At what biaxial strain in the (001) plane does CoNiB2 (Amm2) reach a Fermi velocity of 3.260 ×10⁵ m/s, within 0.020 ×10⁵ m/s? I addressed this with a series of PBEsol calculations in VASP 6.6.1. Calculations can be carried out only at the following settings: -3, -1.5, 0, +1.5 and +3 %.

I began at 0 % and obtained 3.380 ×10⁵ m/s. The result is too high, but one point cannot show the direction of change, so I added a run at +1.5 %. This gave 3.249 ×10⁵ m/s. The result agrees with the target within the tolerance, and the search was complete after two runs. If I interpolate between the runs, I obtain about +1.37 % as the setting giving exactly 3.260 ×10⁵ m/s.